# Locating a crystal of a given effective electron mass among crystals that contain indium

Among 11 crystals that contain indium, we look for an effective electron mass of 0.08 mₑ, within 0.01 mₑ, and run PBEsol+D3(BJ) in SIESTA on one candidate at a time. Before these calculations, we relax the crystal structures with PBE.

Each candidate already has a calculated band gap, shown in the table.

| candidate | band gap (eV) |
|---|---|
| Al2GaInO6 (R3) | 2.9 |
| Al3GaIn2N6 (P3m1) | 1.1 |
| KInSe2 (I-42d) | 1.4 |
| AlGa2In3N6 (Cm) | 0.6 |
| AlGaIn2O6 (P-6m2) | 1.5 |
| Al3GaInAs5 (R3m) | 0.3 |
| In2SiGeO7 (Cm) | 2.1 |
| AlGaIn2O6 (R3) | 1.8 |
| AlGa2In3P6 (Cm) | 0.8 |
| AlGa2InO6 (R3) | 2.2 |
| Al3InO6 (R3) | 3.4 |

Among crystals that contain indium, a larger band gap mostly goes with a larger effective electron mass, according to earlier results. The search uses this to pick the next candidate. We begin with AlGa2In3P6, which gives 0.10 mₑ. Since the value lies above the target, we choose a smaller band gap and calculate AlGa2In3N6 (0.6 eV), which gives 0.09 mₑ. This crystal is the one the search looks for, so it ends here.